At which biaxial strain in the (001) plane does the in-plane stress of GaB2N3 (Imm2) come to -9.290 GPa, within a tolerance of 0.900 GPa? To answer this, a series of PBEsol calculations was run in SIESTA 5.4.2. Calculations are available only at -1.6, -0.8, +0.8 and +1.6 %, so the answer can be given only in terms of these settings.

The search begins at -0.8 %, where the calculation yields -4.809 GPa. The present value is too high. Given that more stretching needs more tensile stress, the appropriate step is towards -1.6 %, and the run at that setting returned -9.886 GPa. With this value inside the tolerance, the search is complete, having taken two runs in total. Interpolation between the calculated points places the setting for exactly -9.290 GPa at about -1.506 %.